**Finding the biaxial strain in the (010) plane that gives Hf2TiVO8 (Pm) a target band gap**

For Hf2TiVO8 (Pm), we look for the biaxial strain in the (010) plane at which the band gap comes to 0.20 eV within 0.01 eV. All runs use PBEsol and are done in GPAW. Runs can be done at 0, +0.75, +1.5 and +2.25 %, but not at any setting in between or beyond.

A first calculation at +1.5 % yields 0.25 eV.
That is too high, and one run does not show which way to go, so a second run is made at +2.25 %. It gives 0.27 eV.
A straight line through the last two runs reaches the target at about -0.37 %. The nearest available setting is 0 %, which gives 0.15 eV.
From a straight line through the two latest results, the target should be reached at about +0.94 %. Running at +0.75 %, the nearest option, gives 0.20 eV.
This result is close enough, so no further runs are needed.